Among 10 films that contain germanium, one with a density of states near the Fermi level within 0.020 states/eV per atom of 0.363 states/eV per atom is sought. Calculations with r2SCAN in VASP are run for one candidate at a time.

The table below lists the mean nearest-neighbour distance of each candidate, taken from earlier calculations.

| candidate | crystal structure | film | mean nearest-neighbour distance (Å) |
|---|---|---|---|
| VWSi2Ge2(110) | P4/mmm | 6.8 Å | 2.53 |
| Mo2Si3Ge(010) | Amm2 | 6.8 Å | 2.56 |
| Ge3C2(110) | Imm2 | 4.9 Å | 1.99 |
| Cu3Ge(100) | Pmmn | 10.4 Å | 2.57 |
| TiGe2(001) | Fddd | 8.7 Å | 2.61 |
| Ni2SiGe(001) | P2_1/m | 11.3 Å | 2.29 |
| GeC(001) | rock salt | 19.5 Å | 2.14 |
| TiTa2Si3Ge3(001) | C2 | 6.7 Å | 2.58 |
| PtIrSiGe(100) | Pmn2_1 | 3.6 Å | 2.37 |
| CaPd2Ge2(100) | I4/mmm | 8.5 Å | 2.58 |

Earlier results for films that contain germanium show that those with a larger mean nearest-neighbour distance mostly have a higher density of states near the Fermi level. This guides the choice of candidates.

First in line is VWSi2Ge2(110), with a density of states near the Fermi level of 0.861 states/eV per atom. Too high. The search turns to Ge3C2(110), whose mean nearest-neighbour distance of 1.99 Å is smaller, and finds 0.314 states/eV per atom. That is too low, so a crystal with a larger mean nearest-neighbour distance comes next: GeC(001), with 2.14 Å. It gives 0.358 states/eV per atom. The search ends here, since this crystal meets the target of 0.363 states/eV per atom.